I looked for the biaxial strain in the (0001) plane that gives ScAl2GaO6 (R3) an in-plane stress of 10.19 GPa, allowing 1.00 GPa either way. The calculations use PET-MAD-S 1.6 in UPET. The available runs cover -2, -1, +1 and +2 % and nothing in between.

The first run, at −1 %, gives −5.22 GPa. At this point the value was too low, and it is known that more stretching needs more tensile stress. Following that, I tried +1 %, which gave 4.94 GPa. Drawing a straight line through the last two results puts the target at about +2.0 %. At +2 %, the nearest setting I can use, the result is 9.59 GPa. This lies close enough to the target of 10.19 GPa, and I stopped after three runs.

The table below gives every run, in the order in which I ran them.

```
strain (%),in-plane stress (GPa)
-1,-5.22
1,4.94
2,9.59
```